To find the biaxial strain in the (0001) plane at which CrMoC2 (P6_3/mmc) had a volume per atom of 9.27 Å³, within 0.01 Å³, a series of PBEsol calculations was run in VASP. The calculations were restricted to the settings -0.5, 0, +0.5 and +1 %, and no other values were accessible.

The first value obtained, at 0 %, was 9.20 Å³.
Because stretching a crystal usually gives it more volume, and the value obtained so far was too low, the appropriate next setting was +0.5 %. It gave 9.27 Å³.
The search was therefore finished, having reached 9.27 Å³ within the tolerance.